The task for Si8Ge3C5 (Pm) is to find the pressure that brings its lattice parameter c to 11.2734 Å, within 0.0300 Å, using SevenNet-l3i5 calculations in SevenNet. Of all possible settings, only 0, 5, 10 and 20 GPa can be used in a run.

At 0 GPa, the first calculation returns 11.4932 Å.
Current result is too high, and pressure usually shortens the lattice parameters. That points to 5 GPa, which comes out at 11.3543 Å.
The target should fall at about 7.9 GPa, going by a straight line through the last two runs. 10 GPa is the nearest available choice and gives 11.2260 Å.
No setting meets the tolerance. 5 GPa and 10 GPa are neighbours and bracket 11.2734 Å, yet both miss. The nearer one is 10 GPa, with 11.2260 Å. Linear interpolation puts the target at roughly 8.2 GPa.